Which strain along [010] under uniaxial stress gives Ga3As2P (Cm) a uniaxial stress of 1.085 GPa, within 0.200 GPa? Runs with PBE in the unnamed code settle it. Runs are possible only at the following settings: -2, -1, +1 and +2 %.

Starting at −1 % gives −1.159 GPa. So far the result is too low. Because more stretching needs more tensile stress, the search moves to +1 %, which gives 1.098 GPa. That result is close enough to 1.085 GPa. The search stops after two runs. An interpolation between the runs gives about +0.99 % for exactly 1.085 GPa.